Which of 14 crystals of space group Pm has a shear modulus of 90.7 GPa, within 3.0 GPa? The shear modulus is calculated with PET-OMat-S in UPET, one candidate at a time. Earlier calculations give the volume per atom for each candidate. The values are listed below.

<table>
<tr><th>candidate</th><th>volume per atom (Å³)</th></tr>
<tr><td>Co2Ag2Si3Ge</td><td>14.67</td></tr>
<tr><td>NiPtRu6Si4</td><td>13.17</td></tr>
<tr><td>AlGaPN</td><td>15.70</td></tr>
<tr><td>Zr3Hf3C2N2</td><td>14.80</td></tr>
<tr><td>AlGa4In3Sb8</td><td>32.40</td></tr>
<tr><td>K8ZnHgAs2P2</td><td>37.10</td></tr>
<tr><td>GaIn5Sb6</td><td>35.45</td></tr>
<tr><td>AlIn2AsN4</td><td>14.58</td></tr>
<tr><td>Zr2Hf2Nb2C3N3</td><td>11.95</td></tr>
<tr><td>ScCo3Rh3P4</td><td>12.84</td></tr>
<tr><td>Li8Ga2Au4AsP</td><td>15.07</td></tr>
<tr><td>Cd3PbSe2S2</td><td>30.39</td></tr>
<tr><td>ZrNi2IrSi4</td><td>14.30</td></tr>
<tr><td>Ni5Pd3Si2Ge6</td><td>14.44</td></tr>
</table>

We rely on a trend seen in crystals of space group Pm. There, the shear modulus is mostly lower when the volume per atom is larger. The trend applies only to crystals of space group Pm. First comes Li8Ga2Au4AsP. The calculated shear modulus is 21.7 GPa. This is too low. The next candidate should have a smaller volume per atom. Zr2Hf2Nb2C3N3, at 11.95 Å³, gives 149.7 GPa. The last two results, joined by a straight line, suggest a volume per atom of about 13.39 Å³. Next is NiPtRu6Si4, whose volume per atom of 13.17 Å³ comes nearest. It gives 90.2 GPa. This crystal meets the target. No further candidates are needed.